This part of the data set asks at which strain along [010] under uniaxial stress the uniaxial stress of Zr6CN5 (C2/m) reaches 5.306 GPa, within 0.500 GPa. The answer comes from calculations with SevenNet-0 in SevenNet. The data set contains runs for -2, -1, +1 and +2 %, and for no other settings.

A first run is made at +1 %. It gives 2.562 GPa. The value so far is too low. Since more stretching needs more tensile stress, the next run uses +2 %, which gives 5.071 GPa. Since this falls within the tolerance, the search is complete.